Control of the minimum direct gap of MgZnO2 (P4/mmm) through the biaxial strain in the (110) plane

I searched for the biaxial strain in the (110) plane at which the calculated minimum direct gap of MgZnO2 (P4/mmm) equals 2.654 eV within 0.010 eV. All runs used WC in Elk. I took the structures from an earlier relaxation with PBEsol. Only a fixed set of settings could be run, namely 0, +0.8, +1.6 and +2.4 %.

At 0 %, the first calculation yielded 2.845 eV.

At the extreme setting used first, the result came out too high. This left settings on one side only, and the following run, at +1.6 %, gave 2.652 eV. This falls within the tolerance, and the search was complete.